Target: a mean nearest-neighbour distance of 2.587 Å for Cd6TeSe3S2 (Pm), within 0.001 Å, reached by adjusting the strain along [001] under uniaxial stress. Method: Stillinger-Weber, in LAMMPS. We can perform runs at -1.6, -0.8, 0, +0.8 and +1.6 %, but at no other settings.

At 0 %, the starting point, the calculation gives 2.583 Å. The value so far is too low. Since stretching a crystal usually moves its atoms apart, the next run moves to +1.6 %, which gives 2.591 Å.

From the last two results a linear estimate of +0.80 % follows. The nearest available setting to this is +0.8 %, which gives 2.587 Å. This value satisfies the tolerance, so the protocol stops at this point.